This experiment searches 8 crystals of space group P-42m that contain sulfur for a band gap of 1.17 eV, allowing 0.04 eV either way. Each candidate is calculated separately with PBE, using GPAW 26.7.0.

For each candidate, the table lists the formation energy obtained in earlier calculations.

```
candidate   formation energy (eV/atom)
Zn2CdHgS4                      -0.6056
Zn6BeCdS8                      -0.8171
Li3PSe2S2                      -0.8490
InTl2SbS4                      -0.2359
MgZn6CdS8                      -0.8681
Zr3HfS8                        -1.3593
Cu2AuAsS4                      -0.0787
MgCd3Se2S2                     -0.8134
```

In earlier results for crystals of space group P-42m that contain sulfur, those with a higher formation energy mostly had a smaller band gap. This trend is used to decide which candidate to try next.

The first run is for Zn6BeCdS8 and gives 2.08 eV. The value is too high. We move to a higher formation energy and take InTl2SbS4 (-0.2359 eV/atom), which gives 0.94 eV. Since the value is too low, the next crystal should have a lower formation energy. The choice is Zn2CdHgS4, at -0.6056 eV/atom, and it yields 0.91 eV. With Zn2CdHgS4 the value moved away from the target, contrary to the rule of thumb. The formation energy evidently does not decide everything, and the search goes on. Because the last result falls short of the target, MgCd3Se2S2 is taken next for its lower formation energy of -0.8134 eV/atom. Its result is 1.17 eV. This crystal is the one that was looked for, so the search ends here.